Which of these 12 sheets that contain antimony has an ionisation energy of 5.418 eV, to within 0.050 eV? To find out, we calculate the ionisation energy for one candidate at a time, using PBE+D3(BJ) in the unnamed plane-wave code. The table below lists the mean nearest-neighbour distance of each candidate, known from earlier calculations.

```json
[
  {"candidate": "Bi2Sb4Te9", "form": "2 layers", "mean nearest-neighbour distance (Å)": 3.0311},
  {"candidate": "BiSbS2I2", "form": "single layer", "mean nearest-neighbour distance (Å)": 2.7568},
  {"candidate": "Sb2Se3", "form": "3 layers", "mean nearest-neighbour distance (Å)": 2.6782},
  {"candidate": "MgSbSe3", "form": "single layer", "mean nearest-neighbour distance (Å)": 2.5630},
  {"candidate": "Sb2Te3", "form": "3 layers", "mean nearest-neighbour distance (Å)": 3.0293},
  {"candidate": "ScSbTe3", "form": "2 layers", "mean nearest-neighbour distance (Å)": 2.9124},
  {"candidate": "Sb2S3", "form": "3 layers", "mean nearest-neighbour distance (Å)": 2.5333},
  {"candidate": "BiSbN2F2", "form": "2 layers", "mean nearest-neighbour distance (Å)": 2.0957},
  {"candidate": "Sb2TeSeS", "form": "single layer", "mean nearest-neighbour distance (Å)": 2.7879},
  {"candidate": "Bi2Sb2Te3Se3", "form": "single layer", "mean nearest-neighbour distance (Å)": 2.9000},
  {"candidate": "Sb4Se3S3", "form": "3 layers", "mean nearest-neighbour distance (Å)": 2.7245},
  {"candidate": "Sb2Te2Se", "form": "3 layers", "mean nearest-neighbour distance (Å)": 2.9831}
]
```

Among sheets that contain antimony, a larger mean nearest-neighbour distance mostly goes together with a lower ionisation energy, as earlier results show. This gives us a useful hint for choosing the next candidate. To begin, we calculate Sb4Se3S3 and obtain an ionisation energy of 5.216 eV. Too low. So the next pick has a smaller mean nearest-neighbour distance. Sb2Se3, with 2.6782 Å, gives 4.972 eV. Here the rule of thumb fails: Sb2Se3 takes us away from the target. The mean nearest-neighbour distance is a useful guide, but not the only thing that counts. We go on to the next step. Since the value is too low, a crystal with a smaller mean nearest-neighbour distance is chosen next. This is Sb2S3, with 2.5333 Å, and it gives 5.383 eV. This lies close enough to 5.418 eV, so the search ends with this crystal after three runs.